### Selection of a crystal with a target minimum direct gap from crystals of space group P3m1

A minimum direct gap of 1.9 eV, within 0.1 eV, was sought among 10 crystals of space group P3m1 by calculating one candidate at a time with PBE+D3(BJ) in GPAW 26.7.0.

Earlier calculations have provided the volume per atom for each candidate. These values are given below.

| candidate | volume per atom (Å³) |
|---|---|
| Al2Ga5InSe8 | 25.1 |
| LuBiO3 | 14.2 |
| SiSnS4 | 20.1 |
| Mo3SnSe2S6 | 18.9 |
| TiSn3Se3S5 | 22.6 |
| Zn2PI | 25.2 |
| YGaSe3 | 26.1 |
| SiC | 10.3 |
| Al2InP3 | 21.9 |
| W3MoSe2S6 | 17.9 |

For crystals of space group P3m1, earlier results indicate that the minimum direct gap is mostly smaller where the volume per atom is larger. This was taken into account when the candidates were chosen.

A value of 0.8 eV was obtained for the first candidate, Mo3SnSe2S6. Too low a result led to the choice of a crystal with a smaller volume per atom, namely SiC (10.3 Å³), which yielded 2.9 eV. A straight line through the last two results indicates a volume per atom near 14.4 Å³. Among those left, LuBiO3 (14.2 Å³) is nearest and gave 2.0 eV. With this, the sought crystal was found after three runs in total.